For MgPdSb (half-Heusler), we search for the share of Pd replaced by Ag at which the longitudinal speed of sound equals 3.844 km/s within 0.020 km/s. All runs use PET-OMAD-S in UPET. The set of possible settings consists of 0, 25, 50 and 75 % and nothing in between.

A first run at 50 % returns 3.972 km/s. That is too high, and one run does not show which way to go, so we try 0 %. It gives 4.221 km/s.

The last two runs, joined by a straight line, reach the target near 76 %. The run at 75 %, the nearest setting, returns 3.840 km/s. With this run the target 3.844 km/s is met within the tolerance. The search is complete after three runs.

Here are all the runs from the steps above, listed in the order in which they run.

| share replaced (%) | longitudinal speed of sound (km/s) |
|---|---|
| 50 | 3.972 |
| 0 | 4.221 |
| 75 | 3.840 |